Problem: at which biaxial strain in the (001) plane does the density of Ti2NiPtSi4 (Pm) reach 6.538 g/cm³, within 0.010 g/cm³? We answer this with calculations using PBE in VASP 6.6.1. Only the settings -1.6, -0.8, 0, +0.8 and +1.6 % are available for the calculations.

The first run is at 0 %. It gives 6.444 g/cm³. Physics helps here: stretching a crystal usually lowers its density. The current value is too low. So we move to -0.8 %. Its result is 6.494 g/cm³. The linear estimate is -1.50 %. Of the available settings, -1.6 % is nearest. It yields 6.539 g/cm³. The value matches the target within the tolerance. The search is complete after three runs.